The question is at which share of Si replaced by Hf the volume per atom of Si3GeO8 (C2/m) comes to 10.271 Å³, within 0.200 Å³. It is settled by LDA calculations run in SIESTA 5.4.2. Calculations are available at 0, 33.3, 66.7 and 100 % and at no other settings.

At 100 % the result is 11.399 Å³. 66.7 % comes next, because the first run, made at an extreme setting, gave too high a value and left settings on one side only. Result: 10.192 Å³. Close enough to 10.271 Å³, and the search stops here.